This search finds the biaxial strain in the (0001) plane for which MnCo2Pd2 (R3m) reaches a volume per atom of 13.14 Å³, with a tolerance of 0.04 Å³. Runs use PET-OMat-S in UPET 0.3.1. The available settings are limited to -2.4, -1.2, 0, +1.2 and +2.4 %. No other values can be run.

Starting at 0 % gives 13.37 Å³. Stretching a crystal usually gives it more volume. As the value is too high, -2.4 % is the next setting to try. It gives 12.95 Å³.

A straight-line estimate gives about -1.3 %. The nearest setting, -1.2 %, yields 13.17 Å³. This meets the target: -1.2 % gives 13.17 Å³, after three runs.